# Mean nearest-neighbour distance of Ta2O5 (Cmmm) as a function of biaxial strain in the (100) plane

Calculations with optB88-vdW in CP2K determine the biaxial strain in the (100) plane at which the mean nearest-neighbour distance of Ta2O5 (Cmmm) comes to 1.9252 Å, within 0.0010 Å. The available settings are limited to -1, 0, +1 and +2 %.

A first calculation at 0 % yields 1.9327 Å. It is known that stretching a crystal usually moves its atoms apart. The value so far being too high, −1 % was chosen next and gave 1.9259 Å. This lies within the tolerance of the target, so the search ends.